The search is for a crystal among 10 crystals of four elements whose volume per atom is 15.0 Å³, within 0.6 Å³. Candidates are calculated one at a time with PET-MAD-S 1.6 in UPET. The candidates and their known mean atomic masses are as follows.

| candidate | mean atomic mass (u) |
|---|---|
| Zr2NbSiN2 (Cm) | 55 |
| GaIn3Te2Se2 (F222) | 103 |
| K4GeCS6 (P-62m) | 36 |
| SrSe2C2N2 (C2/c) | 43 |
| Zn2GeSnO6 (R3) | 42 |
| Sr2ZrHfO6 (P4/mmm) | 54 |
| WMoSbP3 (Cm) | 82 |
| NaBiTeSe (R3m) | 110 |
| AlGaInSb3 (P3m1) | 96 |
| Cd6TeSe4S (Cm) | 96 |

The choice of candidates rests on earlier results for crystals of four elements: in these, a higher mean atomic mass usually comes with a larger volume per atom.

The search starts with GaIn3Te2Se2, which gives 29.9 Å³.

To bring the value down, a crystal with a lower mean atomic mass is needed. Sr2ZrHfO6, with 54 u, gives 14.1 Å³.

The last two results, joined by a straight line, point to a mean atomic mass of about 57 u. The next candidate is Zr2NbSiN2, whose mean atomic mass of 55 u comes closest, and it gives 15.4 Å³.

With this result the search is complete after three runs, and this crystal is the one sought.